Using r2SCAN in VASP, we search 11 films that contain zinc for one with an ionisation energy of 6.006 eV, allowing a deviation of 0.020 eV. Candidates are calculated one at a time. For each candidate we already have the band gap from previous calculations:

| candidate | crystal structure | film | band gap (eV) |
|---|---|---|---|
| ZnCd2SeS2(100) | I-4m2 | 6.1 Å | 1.94 |
| ZnBeHgTe3(010) | Cm | 4.3 Å | 2.15 |
| Zn3Te2Se(11-20) | P3m1 | 8.5 Å | 2.22 |
| ZnGeN2(11-20) | R3m | 6.4 Å | 0.96 |
| Mg4Zn3O7(001) | C2/m | 13.4 Å | 2.21 |
| ZnSe(10-10) | P6_3mc | 3.4 Å | 2.65 |
| ZnCdHgTe3(010) | Imm2 | 4.5 Å | 1.83 |
| ZnHgTeSe(11-20) | P3m1 | 8.5 Å | 1.52 |
| MgZn2N2(11-20) | P-3m1 | 9.9 Å | 0.76 |
| ZnF2(001) | rutile | 6.3 Å | 4.47 |
| Zn2HgTe3(11-20) | P3m1 | 4.4 Å | 2.13 |

The choice of candidate is guided by earlier results for films that contain zinc, in which a larger band gap mostly came with a higher ionisation energy.

The search starts with Zn3Te2Se(11-20), which gives 5.598 eV.

The value lies below the target. We therefore choose a crystal with a larger band gap, namely ZnSe(10-10) (2.65 eV), which gives 6.003 eV.

Since this is close enough to 6.006 eV, we have found the crystal and stop here after two runs.